Ionisation energy across films that contain antimony: searching for a target value

The question is which of 10 films that contain antimony has an ionisation energy of 4.874 eV, within 0.040 eV. The ionisation energy is calculated with PBEsol in GPAW, one candidate at a time. The crystal structures were relaxed beforehand with PBE, not with the method used for these values. For each candidate, the band gap is known from earlier work. The table lists them.

| candidate | crystal structure | film | band gap (eV) |
|---|---|---|---|
| InAuSb2(11-20) | R3m | 6.8 Å | 0.18 |
| Al3SbAs2(11-20) | P3m1 | 8.3 Å | 0.89 |
| GaInSb2(11-20) | P3m1 | 6.8 Å | 0.55 |
| GaIn2SbP2(11-20) | P3m1 | 8.5 Å | 0.95 |
| AlSb(110) | zinc blende | 4.4 Å | 1.41 |
| Ga3SbP2(110) | – | 12 Å, Sb at the surface | 0.19 |
| In3SbAsP(100) | Imm2 | 6.6 Å | 0.23 |
| BaCd2Sb2(10-11) | P-3m1 | 11.2 Å | 0.44 |
| Al2SbAs(11-20) | R3m | 10.6 Å | 0.53 |
| GaSb(110) | – | 11 Å, Sb at the surface | 0.41 |

A rule of thumb from earlier work on films that contain antimony: where the band gap is larger, the ionisation energy is mostly higher. This guides the choice here. Starting with Ga3SbP2(110), the result is 4.159 eV. Too low. A larger band gap should help, so Al3SbAs2(11-20) is next, with a band gap of 0.89 eV, and it gives 5.143 eV. The result is above the target, so I moved to a crystal with a smaller band gap, namely GaInSb2(11-20) (0.55 eV). That gives 4.958 eV. Fitting a straight line to the last two results gives a band gap of about 0.40 eV. The remaining candidate closest to that is GaSb(110) (0.41 eV), and it comes out at 4.560 eV. The linear estimate through the last two runs is a band gap near 0.52 eV. The best match left is Al2SbAs(11-20), with 0.53 eV, giving 4.886 eV. So this crystal is the one, found after five runs.